For VCrW2N4 (Pmm2), the strain along [100] under uniaxial stress is to be found at which the volume per atom equals 9.26 Å³ within 0.01 Å³. To this end, a series of calculations is performed in MACE with MACE-MPA-0. Runs were possible at -1, 0, +1 and +2 % only, and the discussion below is confined to these settings.

As a starting point, the calculation at 0 % gives 9.31 Å³. At -1 %, the calculation gives 9.27 Å³. This setting was selected because the preceding value was too high and because stretching a crystal usually gives it more volume. This lies within the tolerance, and the search therefore ends after two runs.